## Which of the crystals of space group C2/m has the wanted longitudinal speed of sound?

The goal is a longitudinal speed of sound of 7.109 km/s, within 0.200 km/s. The candidates are 9 crystals of space group C2/m. We calculate them one after the other with SevenNet-l3i5+D3(BJ), using SevenNet. The table below shows the volume per atom for each candidate. These values come from earlier calculations.

\begin{tabular}{lr}
\hline
candidate & volume per atom (Å³) \\
\hline
YSc4N5 & 11.9 \\
Na3Ag2Cl5 & 21.5 \\
LaMg2TaO6 & 13.4 \\
MgHfTiO5 & 12.4 \\
NaLiAl2O4 & 8.8 \\
LaTaSn2O6 & 15.6 \\
Sb4Te3Se3 & 28.7 \\
Na2HfZnO4 & 11.6 \\
Mg4NiO5 & 9.2 \\
\hline
\end{tabular}

We use a trend from earlier results. In crystals of space group C2/m, a larger volume per atom usually comes with a lower longitudinal speed of sound. The first candidate is Na2HfZnO4. The calculation gives 5.410 km/s. The value is below the target. So the next crystal should have a smaller volume per atom. NaLiAl2O4 has 8.8 Å³, and it gives 8.866 km/s. From the last two points, a straight line suggests a volume per atom near 10.2 Å³. We take Mg4NiO5, which has 9.2 Å³. The result is 8.586 km/s. After three runs, no crystal was found. The results point to a volume per atom from 9.2 Å³ to 11.6 Å³. None of the remaining candidates falls in this window. Mg4NiO5 came closest, at 8.586 km/s.